We want to know at which biaxial strain in the (010) plane the minimum direct gap of HfGeO4 (Cmmm) reaches 1.939 eV, within 0.020 eV. We answer this with PBE calculations in ABINIT 10.8.3. Before these calculations, all structures were relaxed with a different method, PBEsol. Runs are available at -2.4, -1.6, -0.8 and 0 % and at no other settings.

The first run, at 0 %, gives 1.703 eV.

With the starting setting at the edge of what is available and its result below the target, the search can only proceed in one direction. It moves to -0.8 %, where the calculation returns 1.823 eV.

The linear estimate from the last two runs is about -1.57 %. The nearest setting we can use is -1.6 %, and it gives 1.935 eV.

This is within the tolerance, so the search is complete.